# Finding a crystal with a chosen band gap among crystals of three elements

The aim is to find which of 14 crystals of three elements has a band gap of 3.194 eV to within 0.200 eV. Candidates are taken one at a time and calculated with mTASK in VASP. We took the structures as relaxed with r2SCAN and did not relax them again.

We start from the known mean atomic mass of each candidate, listed here.

```
candidate          mean atomic mass (u)
ZnGeO3 (R3c)                      37.20
Pb4Se5S3 (Cm)                    109.99
MgZnS2 (R3m)                      38.45
Li2PtH6 (Fm-3m)                   23.89
CdHgS2 (P4/mmm)                   94.28
CdGeP2 (P-4m2)                    61.75
CdSnP2 (Amm2)                     73.27
ZnCd2S3 (P3m1)                    64.40
Ga2SeS2 (Imm2)                    56.51
Sn4S7O (R3m)                      59.60
ScInO3 (R32)                      41.55
Mg2AuAs (Heusler)                 80.13
IrSbS (P2_13)                    115.35
ZrSnO4 (P2_1/c)                   45.66
```

In crystals of three elements, as earlier results show, the band gap mostly decreases as the mean atomic mass becomes higher. This served as our guide in the search. For Mg2AuAs, the first candidate, the calculated band gap is 0.000 eV. Too low, so we move to a lower mean atomic mass. The candidate ZnGeO3 has 37.20 u and gives 3.193 eV. That matches the target of 3.194 eV, and the search stops after two runs.